Which of 10 crystals of space group P3m1 that contain nitrogen has a density of 13.4 g/cm³, within 0.3 g/cm³? The density is calculated for one candidate at a time with PET-OMat-S in UPET.

The mean atomic mass of each candidate is known in advance and given below.

<table>
<tr><th>candidate</th><th>mean atomic mass (u)</th></tr>
<tr><td>ScGa2InN4</td><td>44.41</td></tr>
<tr><td>YAl4BN6</td><td>24.31</td></tr>
<tr><td>ScAlIn4As5N</td><td>76.65</td></tr>
<tr><td>Ga3P2N</td><td>47.52</td></tr>
<tr><td>HfTiRuN3</td><td>61.57</td></tr>
<tr><td>B3P2N</td><td>18.06</td></tr>
<tr><td>NbWCN</td><td>75.69</td></tr>
<tr><td>Ta3NbN2</td><td>110.63</td></tr>
<tr><td>Al3P2N</td><td>26.15</td></tr>
<tr><td>Ta2NbCrN4</td><td>70.35</td></tr>
</table>

Among crystals of space group P3m1 that contain nitrogen, a higher mean atomic mass has mostly gone with a higher density in earlier results, and the search uses this.

Al3P2N is calculated first and gives 2.5 g/cm³.

The result lies below the target. A crystal with a higher mean atomic mass comes next, Ta3NbN2 (110.63 u), and gives 13.5 g/cm³.

The result meets the target, so this crystal ends the search.